Target: a density of 4.819 g/cm³ for CaTe (rock salt), within 0.040 g/cm³, set by pressure. Runs use PBEsol in VASP. The choice of setting is restricted to 0, 2, 4, 6 and 8 GPa.

The first run, at 0 GPa, gives 4.455 g/cm³. The current value is too low. It is known that pressure raises the density, so the search moves to 4 GPa and obtains 4.842 g/cm³.

The result is within the tolerance, so the search stops here, after two runs. Interpolated between runs, 4.819 g/cm³ corresponds to about 3.76 GPa.